The task in this entry is to find, among 11 crystals that contain hafnium, one whose band gap is 0.80 eV within 0.10 eV. Each candidate is calculated separately with LDA in SIESTA. Before these calculations I relaxed the crystal structures with a different method, PBE.

Known beforehand is the mean atomic mass of each candidate. It is listed here.

```
candidate    structure  mean atomic mass (u)
HfGeO4           P-4m2                  52.5
Ba7CaHf8O24      Pm-3m                  70.3
ZrHf2Ti2N5        Imm2                  61.4
ZrHfSi2O8         C222                  37.8
Hf3WO8            Cmmm                  70.6
HfFeCo3Ni3        P4mm                  73.4
Ba2ZrHfSO5        Imma                  65.6
HfGeO4          I4_1/a                  52.5
HfSeS              R3m                  96.5
Hf4CN             Cmmm                 123.3
HfNbC2            R-3m                  73.9
```

I choose candidates with the help of earlier results for crystals that contain hafnium: in these, the mean atomic mass and the band gap mostly move in opposite directions, so a higher mean atomic mass points to a smaller band gap.

The first candidate is HfSeS, and its band gap comes out as 0.20 eV. Since the result lies below the target, I choose a candidate with a lower mean atomic mass. It is HfNbC2 (73.9 u), and the result is 0.00 eV. Contrary to the rule of thumb, HfNbC2 lands further from the target. The mean atomic mass evidently does not decide everything, and the search goes on. Since the result lies below the target, I choose a candidate with a lower mean atomic mass. It is ZrHf2Ti2N5 (61.4 u), and the result is 0.00 eV. The result stays under the target, so the next candidate should have a lower mean atomic mass. For HfGeO4 (P-4m2), with 52.5 u, I get 0.80 eV. This crystal fits 0.80 eV, and it ends the search after four runs.